Calculations with r2SCAN in the unnamed plane-wave code are used to find which of 10 crystals that contain tantalum has a degree of spin polarisation near the Fermi level of 84 % to within 4 %, treating one candidate at a time. Prior to these calculations, the structures had been relaxed with PBE. For all candidates, the mean atomic mass is available beforehand, as listed below.

| candidate | structure | mean atomic mass (u) |
|---|---|---|
| TaMn | Cmmm | 117.94 |
| TiTaO4 | I-4m2 | 48.80 |
| TaVO4 | Cmmm | 49.31 |
| TaCrMoC3 | P3m1 | 60.82 |
| TaMoO4 | Cmmm | 56.82 |
| TaCo3Rh3W | P-4m2 | 106.29 |
| TaCo3Ir3Mo | Pm | 128.79 |
| TiTaO4 | P-4m2 | 48.80 |
| TiTaO4 | Cmmm | 48.80 |
| Ca2TaRuO6 | I4/m | 45.82 |

For crystals that contain tantalum, the degree of spin polarisation near the Fermi level is mostly lower where the mean atomic mass is higher, according to earlier results. This relation informs the selection. The first calculation concerns TaCrMoC3. Its degree of spin polarisation near the Fermi level comes out at 13 %. Because the result lies below the target, the choice falls on a crystal with a lower mean atomic mass, namely Ca2TaRuO6 (45.82 u). The calculated value is 100 %. This is above the target, so a crystal with a higher mean atomic mass is taken next. The choice is TaMoO4, whose mean atomic mass is 56.82 u, and it gives 83 %. The result matches the target of 84 % within the tolerance, so this crystal is the one sought, found after three runs.